Among 12 crystals of space group P-43m, one with a band gap of 0.831 eV ± 0.070 eV is to be found. PBE+D3(BJ) calculations in SIESTA are made for one candidate at a time. Values of mean nearest-neighbour distance, known for each candidate from previous calculations, are summarised in the following table.

| candidate | mean nearest-neighbour distance (Å) |
|---|---|
| Mg3Ag2Te4 | 2.812 |
| CdHg3Te4 | 2.808 |
| MgZn3O4 | 1.982 |
| AlB3N4 | 1.640 |
| Hg4TeSe3 | 2.706 |
| GaIn3As4 | 2.565 |
| Cd3HgTe4 | 2.810 |
| CaZn3O4 | 2.027 |
| Al3InP4 | 2.400 |
| ZnCd3Se4 | 2.527 |
| Al4SbAs3 | 2.506 |
| Al3BP4 | 2.169 |

Previous calculations on crystals of space group P-43m mostly show a smaller band gap for those with a larger mean nearest-neighbour distance. The search was guided accordingly. GaIn3As4 is calculated first, and its band gap comes out as 0.000 eV. The value lies below the target, and a candidate with a smaller mean nearest-neighbour distance is taken: Al3BP4 (2.169 Å), which gives 1.079 eV. The linear estimate from the last two results is a mean nearest-neighbour distance of about 2.260 Å. The remaining candidate nearest to that is Al3InP4, at 2.400 Å, and it gave 1.735 eV. Against the rule of thumb, Al3InP4 led further from the target, which shows that more than the mean nearest-neighbour distance matters. The search is continued nonetheless. Since the value is too high, a larger mean nearest-neighbour distance is looked for. ZnCd3Se4 (2.527 Å) is chosen and gives 0.861 eV. This crystal matches the target of 0.831 eV within the tolerance and is taken as the result of the search.